# Choosing a crystal with a set minimum direct gap from a group of crystals that contain cadmium

The question was which of 11 crystals that contain cadmium would reach a minimum direct gap of 1.316 eV, to within 0.040 eV. To answer it, the minimum direct gap was calculated for one candidate after another with LDA, using CP2K. The following table gives the formation energy of the candidates, which had been calculated earlier.

| candidate | structure | formation energy (eV/atom) |
|---|---|---|
| ZnCdSn2O6 | R3 | -1.65 |
| Mg6CdTe5Se2 | R3m | -0.83 |
| Mg4CdHgO6 | P2/m | -2.10 |
| CdSnO3 | Pnma | -1.58 |
| Cd5Se4S | R3m | -0.55 |
| Cd2SiO4 | I4/mmm | -1.80 |
| Cd2TeSe | I-42d | -0.45 |
| Zn3Cd3SeS5 | P3m1 | -0.74 |
| CdGeP2 | I-42d | -0.09 |
| CdZnS2 | P-6m2 | -0.59 |
| ZnCd3Te4 | P-43m | -0.38 |

Earlier results showed a trend for crystals that contain cadmium: those with a higher formation energy mostly had a smaller minimum direct gap. This guided which candidate was tried.

The search began with Mg6CdTe5Se2. Its minimum direct gap came out as 1.200 eV. This was too low, so a crystal with a lower formation energy was chosen next: CdSnO3, whose formation energy was -1.58 eV/atom. It gave 0.919 eV. Contrary to the rule of thumb, the result for CdSnO3 was further from the target. So the formation energy was not all that counted, and I carried on with the search. Since the result was below the target, I moved to a lower formation energy and took Mg4CdHgO6 (-2.10 eV/atom). This gave 1.351 eV. This was the crystal that was being looked for, so the search ended.